For In4As3P (Amm2), I want to know at which share of In replaced by Al the volume per atom equals 24.8 Å³ to within 0.3 Å³. I run VASP with PBEsol at a series of settings to find out. My runs are restricted to 0, 25, 50, 75 and 100 %.

My first calculation was at 100 %. The result is 22.3 Å³.

First run: extreme setting, value too low. Remaining settings lie on one side. Run at 50 % gives 24.7 Å³.

With that, the target of 24.8 Å³ is met within the tolerance, after two runs in total.